I wanted to know at which pressure the mean nearest-neighbour distance of ScInO3 (C2/m) reaches 2.062 Å, within 0.002 Å. I answered this with calculations using SevenNet-0 in SevenNet. I can only run the calculation at the following settings: 0, 2.5, 5 and 10 GPa.

The first run, at 0 GPa, gives 2.070 Å.

So far the value is too high. Since pressure usually brings the atoms closer together, I moved to 2.5 GPa, which gives 2.061 Å.

This is within the tolerance, so I ended the search here.